## Finding the thickness of a film with (11-20) faces that gives CoAg (WC type) a chosen maximum atomic spin moment

For CoAg (WC type), we search for the thickness of a film with (11-20) faces at which the maximum atomic spin moment equals 1.810 μB within 0.006 μB. All runs use PBE in VASP 6.6.1. Only 4.1, 5.4, 6.8 and 8.1 Å are available as settings for the runs.

The search begins at 6.8 Å, which gives 1.823 μB. That is too high, and one run does not show which way to go, so we try 5.4 Å. It gives 1.860 μB.

Since the step went the wrong way, we go to 8.1 Å on the other side and get 1.809 μB. We accept this result, since it falls within the tolerance around the target 1.810 μB. The search ends after three runs.